Search over biaxial strain in the (001) plane for a chosen in-plane stress of Al4Sb3As (I-42m)

The task is to find the biaxial strain in the (001) plane at which the in-plane stress of Al4Sb3As (I-42m) reaches 1.09 GPa, within 0.20 GPa. Calculations with SCAN in VASP answer this. Calculations are available only at -2.4, -1.2, +1.2 and +2.4 %.

The search starts at −1.2 %. The result is −1.18 GPa. A result that is too low calls for a change of setting. The change is chosen because more stretching needs more tensile stress. +2.4 % is taken next. It yields 2.11 GPa. A straight line through the last two runs reaches the target at about +1.3 %. The nearest available setting is +1.2 %. It gives 1.10 GPa. This value is close enough to the target. The search is complete.

The table below lists all runs described above, in the order in which they were made.

```
strain (%)  in-plane stress (GPa)
−1.2                        −1.18
2.4                          2.11
1.2                          1.10
```